The task is to find the pressure that brings the mean nearest-neighbour distance of Al6Cu2Ir (P2/m) to 2.422 Å, within 0.005 Å. Each run uses PET-OMAD-S in UPET 0.3.1. Runs are possible at 0, 4, 8, 12 and 16 GPa only.

The first run, at 0 GPa, gives 2.491 Å. The current value is too high. It is known that pressure usually brings the atoms closer together. This points the search to 8 GPa, and the run there gives 2.441 Å.

By a linear estimate from the last two runs, the target lies at about 11.0 GPa. At the nearest setting, 12 GPa, the result is 2.420 Å. With this result inside the tolerance, the search concludes after three runs.